PBE calculations in Quantum ESPRESSO are used to find the biaxial strain in the (0001) plane at which RbC8 (P6/mmm) has a mean nearest-neighbour distance of 1.664 Å, to within 0.003 Å. Only the settings -3, -1.5, 0, +1.5 and +3 % are open for runs.

The first run, at 0 %, gives 1.635 Å. The last result is too low, and stretching a crystal usually moves its atoms apart. The next run therefore uses +1.5 % and gives 1.649 Å. Drawing a straight line through the last two results gives about +3.1 %. +3 % is the nearest setting and yields 1.666 Å. That lies close enough to the target of 1.664 Å, and the search stops here after three runs.